**Which strain along [010] under uniaxial stress gives AlCuAgPt (Pmmm) the required uniaxial stress**

The task is to find the strain along [010] under uniaxial stress at which the uniaxial stress of AlCuAgPt (Pmmm) reaches -0.408 GPa, within 0.040 GPa. r2SCAN calculations in GPAW provide the answer. The available runs cover -1, -0.5, +0.5 and +1 % and no settings in between.

The first run, at -0.5 %, gives -0.292 GPa. The current result is too high, and more stretching needs more tensile stress. The search therefore tries -1 % next and obtains -0.481 GPa. No setting meets the tolerance. The target of -0.408 GPa lies between the results for the neighbouring settings -1 % and -0.5 %, but neither result comes close enough. The nearer one is -1 %, with -0.481 GPa, and a straight line between the two results reaches the target at about -0.81 %.